## Search over biaxial strain in the (010) plane for a target effective hole mass in ZrTiO4 (P2/c)

The following runs, performed with r2SCAN in VASP, seek the biaxial strain in the (010) plane that brings the effective hole mass of ZrTiO4 (P2/c) to 1.80 mₑ, with a tolerance of 0.01 mₑ. Calculations are available only at the following settings: -3, -2, -1 and 0 %.

The initial setting is 0 %, and the corresponding result is 1.75 mₑ. At the extreme setting used first, the value was too low. This leaves only the settings on one side to be tried. The run at -1 % gives 1.80 mₑ. The result is within the tolerance, so no further run is needed. In total, two runs were made.